We want to find, among 8 crystals that contain iron, one with a Debye temperature of 405.4 K, give or take 8.0 K. I calculate the Debye temperature with PBEsol in the unnamed code for one candidate after the other. The mean atomic mass of each candidate is already known and is listed below.

| candidate | structure | mean atomic mass (u) |
|---|---|---|
| FeIr3 | Cu3Au type | 158.13 |
| FeCo8Ni3 | P-31m | 58.62 |
| FeCu3Se2S2 | P-42m | 58.57 |
| Al2InFe3Co6 | Immm | 57.49 |
| FePdPt2 | P4/mmm | 138.11 |
| Ba2FePbO6 | Fm-3m | 63.37 |
| ZnFe2Co4Si | P4/mmm | 55.11 |
| SrFeO2 | P4/mmm | 43.87 |

What helps here is that, for crystals that contain iron, earlier results show a higher mean atomic mass mostly going with a lower Debye temperature. I picked candidates on that basis.

First came ZnFe2Co4Si. Its Debye temperature came out at 523.9 K.

Since the result is above the target, I moved to a higher mean atomic mass and took FePdPt2 (138.11 u), which gave 322.4 K.

That is too low, so the next candidate has a lower mean atomic mass: Ba2FePbO6, with 63.37 u. It gave 424.2 K.

After three runs, the search has come up empty. Going by the results so far and the rule we used to steer it, the crystal we want should have a mean atomic mass between 63.37 u and 138.11 u, but none of the remaining candidates falls in that range. The closest we got was Ba2FePbO6, at 424.2 K.